Which of 14 crystals of space group R3m had a formation energy of -0.3640 eV/atom, within 0.0600 eV/atom? We calculated one candidate after another with rVV10 in Quantum ESPRESSO.

Values of volume per atom for all candidates were already available from earlier calculations:

| candidate | volume per atom (Å³) |
|---|---|
| GeSb2Te4 | 32.75 |
| SiPbBi2 | 34.74 |
| GeSb2Te2Se2 | 29.68 |
| GeSb2S4 | 24.25 |
| SnBiSbSe4 | 28.84 |
| NbS2 | 19.97 |
| SiPbP2 | 26.70 |
| WTe2 | 26.57 |
| WS2 | 18.53 |
| SnBiSbTe4 | 34.70 |
| Sc2GeSe4 | 24.84 |
| Al2PN | 15.53 |
| SiPbAs2 | 29.79 |
| SnPbTeC | 30.39 |

Among crystals of space group R3m, earlier results had shown that the formation energy was mostly higher where the volume per atom was larger. We used this to pick candidates. First, SiPbP2 was calculated and gave 0.0630 eV/atom. The value exceeded the target, so we moved to a smaller volume per atom and took GeSb2S4 (24.25 Å³), which gave -0.3508 eV/atom. With this result the crystal was identified, and the search was complete.